My goal was a Drude plasma energy of 8.238 eV for Tl (hcp), within 0.050 eV, by adjusting the pressure. I did the calculations in SIESTA 5.4.2 at the LDA level. The structures themselves come from an earlier relaxation with PBE. Any run I do has to be at one of 0, 1.5, 3 and 4.5 GPa, as no other settings are possible.

Starting at 3 GPa, I got a value of 7.929 eV.

Since the value was too low and one run says nothing about the direction, I checked 4.5 GPa too and found 8.225 eV. This meets the target of 8.238 eV within the tolerance, and I ended the search after two runs.